### Target minimum direct gap: a search through crystals of space group Cm

Which of 14 crystals of space group Cm reaches a minimum direct gap of 1.1 eV? A deviation of up to 0.1 eV is accepted. The candidates are calculated one after the other, using r2SCAN in VASP. Before these calculations, all structures were relaxed with rev-vdW-DF2.

The table lists the known mean atomic mass of each candidate.

| candidate | mean atomic mass (u) |
|---|---|
| GeBiSbS4 | 75.94 |
| Mg2CdGeO4 | 37.21 |
| MgSnO2 | 43.75 |
| AlB5P2N4 | 16.58 |
| AlBN2 | 16.45 |
| Ge7SnSe8 | 78.68 |
| ZnSnO2 | 54.02 |
| W4Te7S | 138.38 |
| Zn7GeO8 | 41.14 |
| W2Mo2Te7S | 123.74 |
| AlB4PN4 | 15.72 |
| Mg3GeO4 | 26.19 |
| GeSn7O8 | 64.47 |
| ZnPb3O4 | 93.87 |

Earlier results cover crystals of space group Cm. Within this group, the minimum direct gap is mostly smaller when the mean atomic mass is higher. This trend guides the next choice. The first candidate is Zn7GeO8. Its minimum direct gap comes out as 1.4 eV. The last result is too high. A crystal with a higher mean atomic mass is next. This is GeSn7O8, with a mean atomic mass of 64.47 u. It gives 1.9 eV. With GeSn7O8, the value moved the wrong way. So the mean atomic mass alone does not decide the outcome. Since the value is too high, ZnPb3O4 follows. Its mean atomic mass of 93.87 u is higher. The calculation gives 1.1 eV. This crystal matches the target of 1.1 eV. The search is complete after three runs.